Screening point defects in crystals that contain antimony for a target substitution energy

Which of these 10 point defects in crystals that contain antimony has a substitution energy of 0.5 eV, within 0.1 eV? The substitution energy is calculated with PBE+D3(BJ) in GPAW 26.7.0, one candidate at a time.

Earlier calculations give the change in volume per atom of each candidate, listed below.

```
candidate    crystal structure                      defect  change in volume (%)
VSbSe4                   P-6m2  Ti-doped, cell of 24 atoms                  0.75
VSbS4                    P-6m2  Hg-doped, cell of 24 atoms                 −3.48
BiSbTe2Se                  R3m  Br-doped, cell of 30 atoms                  0.39
In2BiSbTe6                  Cm  Pb-doped, cell of 30 atoms                  0.41
BiSb3Te6                   R3m  As-doped, cell of 30 atoms                 −1.93
GaCuSb2Te5                P3m1   I-doped, cell of 36 atoms                  1.31
Bi2Sb2Te5Se                 Cm  Sn-doped, cell of 30 atoms                 −0.97
Sb4Se3SI4                   Pm  Cl-doped, cell of 24 atoms                  0.16
Bi2Sb2Se3S3                R3m  Cl-doped, cell of 30 atoms                  0.97
Bi2Sb2Te5S                  Cm  Ge-doped, cell of 30 atoms                 −1.46
```

The choice is guided by earlier results for point defects in crystals that contain antimony, where the substitution energy is mostly lower when the change in volume per atom is larger.

1. Starting with Cl-doped Bi2Sb2Se3S3, we get −0.2 eV.
2. Since that is too low, we pick Sn-doped Bi2Sb2Te5Se, whose change in volume per atom is smaller at −0.97 %. Its result is 0.1 eV.
3. Too low. We move to a smaller change in volume per atom and try Ge-doped Bi2Sb2Te5S (−1.46 %), which gives 0.3 eV.
4. A straight line through the last two results puts the target at a change in volume per atom of about −1.95 %. Of the crystals left, As-doped BiSb3Te6 comes nearest (−1.93 %) and gives 0.6 eV.

That matches the target of 0.5 eV, so the search ends here.